In this section, 8 crystals of space group P-6m2 that contain hydrogen were searched for one with a formation energy of −0.58 eV/atom to within 0.02 eV/atom. The runs were made one after another with LDA in GPAW 26.7.0. The volume per atom of each candidate was known from earlier calculations and is listed in the following table.

```json
[
  {"candidate": "BaScGeH", "volume per atom (Å³)": 21.16},
  {"candidate": "BaCaH4", "volume per atom (Å³)": 13.43},
  {"candidate": "CaPbH4", "volume per atom (Å³)": 10.89},
  {"candidate": "CaScGeH", "volume per atom (Å³)": 18.08},
  {"candidate": "Zn2PH", "volume per atom (Å³)": 15.22},
  {"candidate": "CaSnH4", "volume per atom (Å³)": 10.17},
  {"candidate": "CaYGeH", "volume per atom (Å³)": 20.84},
  {"candidate": "CaGeH4", "volume per atom (Å³)": 8.94}
]
```

Among crystals of space group P-6m2 that contain hydrogen, a larger volume per atom had mostly gone with a lower formation energy in earlier results. The choice of candidates followed this trend. The search began with Zn2PH, which gave 0.12 eV/atom. Too high a value led to BaScGeH, whose volume per atom of 21.16 Å³ was larger. The calculation gave −0.65 eV/atom. A linear estimate from the last two results placed the target near a volume per atom of 20.62 Å³. The closest remaining candidate was CaYGeH, with 20.84 Å³, which gave −0.57 eV/atom. This result met the target of −0.58 eV/atom within the tolerance, so the crystal sought had been identified after three runs.